NaScO2 (I4_1/amd) and its density: a scan of pressure

This entry records a search for the pressure that brings the density of NaScO2 (I4_1/amd) to 3.644 g/cm³, with a tolerance of 0.009 g/cm³. Each run uses SevenNet-l3i5 in SevenNet 0.13.0. Results can only be obtained for 0, 1.5, 3, 4.5 and 6 GPa.

The first run, at 0 GPa, gives 3.553 g/cm³. At this stage the result is too low. It is known that pressure raises the density, so the search moved to 1.5 GPa, which gave 3.599 g/cm³. A straight line through the last two runs reaches the target at about 3.0 GPa. The nearest available setting is 3 GPa, which gives 3.643 g/cm³. With 3.643 g/cm³ at 3 GPa, the target of 3.644 g/cm³ is reached. In total, three runs were made.